# A crystal with the wanted longitudinal speed of sound among crystals that contain oxygen

Which of 8 crystals that contain oxygen reaches a longitudinal speed of sound of 6.50 km/s, within 0.20 km/s? We compute candidates one by one using PW91 in GPAW. Below, the table gives each candidate with its mean nearest-neighbour distance from earlier calculations.

| candidate | mean nearest-neighbour distance (Å) |
|---|---|
| CdO (zinc blende) | 2.2160 |
| MgZnO2 (P4/mmm) | 2.1399 |
| HgO (wurtzite) | 2.2731 |
| MgO (rock salt) | 2.1240 |
| HgO (zinc blende) | 2.2936 |
| ZnO (zinc blende) | 1.9947 |
| BaSnO3 (cubic perovskite) | 2.2570 |
| CaSnO3 (cubic perovskite) | 2.1926 |

For crystals that contain oxygen, earlier results link a larger mean nearest-neighbour distance to a lower longitudinal speed of sound in most cases. That guides which candidate comes next.

We start with HgO (zinc blende) and get 3.05 km/s. We need a higher value and turn to MgO, with a smaller mean nearest-neighbour distance of 2.1240 Å. It returns 9.43 km/s. From the last two results, a straight line places the target at a mean nearest-neighbour distance of about 2.2019 Å. CaSnO3, with 2.1926 Å, lies closest and yields 7.16 km/s. The linear estimate from the last two results points to a mean nearest-neighbour distance near 2.2125 Å. The closest remaining candidate is CdO, at 2.2160 Å. Result: 4.34 km/s. The search ends with no match after four runs. Judging by the results and the guiding rule, the wanted mean nearest-neighbour distance lies between 2.1926 Å and 2.2160 Å, but the untried candidates offer nothing there. The best result remains 7.16 km/s for CaSnO3.